Finding the biaxial strain in the (11-20) plane that gives B2PN (P3m1) a chosen volume per atom

The task is to find the biaxial strain in the (11-20) plane at which the volume per atom of B2PN (P3m1) reaches 8.94 Å³, within 0.02 Å³. Calculations with PET-MAD-S 1.6 in UPET answer it. Only -1, 0, +1 and +2 % can be used. Other settings are not available for runs.

The first run is at 0 %. It gives 8.82 Å³. The value so far is too low. It is known that stretching a crystal usually gives it more volume. The next setting is therefore +1 %. It gives 8.94 Å³. This lies within the tolerance. The search took two runs.